**Finding the strain along [001] under uniaxial stress that gave Zr4CN3 (Cmmm) a set density**

Goal: a density of 7.09 g/cm³ (within 0.01 g/cm³) for Zr4CN3 (Cmmm), to be reached by adjusting the strain along [001] under uniaxial stress. All runs used PBE in VASP. Only the settings -2, -1, 0, +1 and +2 % were available for runs.

A first calculation at +1 % gave 6.99 g/cm³. Result too low. Because stretching a crystal usually lowers its density, the search moved to -1 %, which returned 7.06 g/cm³. A straight line through the last two runs reached the target at about -1.9 %. The nearest available setting was -2 %, which gave 7.10 g/cm³. This result was close enough to the target of 7.09 g/cm³, within the tolerance, and the search was finished.